Which of 11 films with (11-20) faces has an electron affinity of 3.94 eV, within 0.03 eV? To find out, the electron affinity is calculated with PBE in PySCF 2.15.1, one candidate at a time. The table shows the band gap for every candidate, taken from earlier calculations.

```
candidate        crystal structure   film  band gap (eV)
SiGe2Pb(11-20)                 R3m  4.2 Å            0.4
Ge2Sn3C(11-20)                P3m1  4.1 Å            0.4
CdSnTeSe(11-20)                R3m  8.7 Å            0.8
BiSb(11-20)                    R3m  6.7 Å            0.2
RbLaO2(11-20)                 R-3m  3.8 Å            2.2
SnPbTeS(11-20)                 R3m  8.8 Å            1.0
AlGaSbAs(11-20)               P3m1  6.3 Å            0.4
AlInP2(11-20)                  R3m  8.1 Å            1.6
Zn2TeSe(11-20)                P3m1  6.3 Å            2.1
Pb2TeSe(11-20)                R-3m  9.0 Å            1.0
Al2AsP(11-20)                 P3m1  7.9 Å            1.8
```

The search is guided by earlier results for films with (11-20) faces, in which a larger band gap usually came with a smaller electron affinity. Calculated first, BiSb(11-20) yields an electron affinity of 4.36 eV. The result lies above the target. We move to a crystal with a larger band gap, Ge2Sn3C(11-20) (0.4 eV), and get 3.92 eV. That matches the target of 3.94 eV within the tolerance, so the search ends with this crystal.